The question here is at which strain along [0001] under uniaxial stress the transverse strain of Mg2Zn3Cd3O8 (P3m1) comes to -0.81 %, to within 0.09 %. Calculations with MACE-MPA-0 in MACE are used to find it. We are restricted here to a fixed set of settings, namely -2.4, -1.2, +1.2 and +2.4 %.

We begin at -2.4 %, which gives 0.92 %.

We know that a crystal that is stretched in one direction usually shrinks across it. With the current value too high, this points to +1.2 % as the next setting, and the run there gives -0.44 %.

If we draw a straight line through the last two results, it meets the target near +2.2 %. We therefore run at +2.4 %, the closest available setting, and obtain -0.86 %.

With this, the target of -0.81 % is met within the tolerance, and we stop.

To close, the runs are set out below in the sequence in which they were done.

| strain (%) | transverse strain (%) |
|---|---|
| -2.4 | 0.92 |
| 1.2 | -0.44 |
| 2.4 | -0.86 |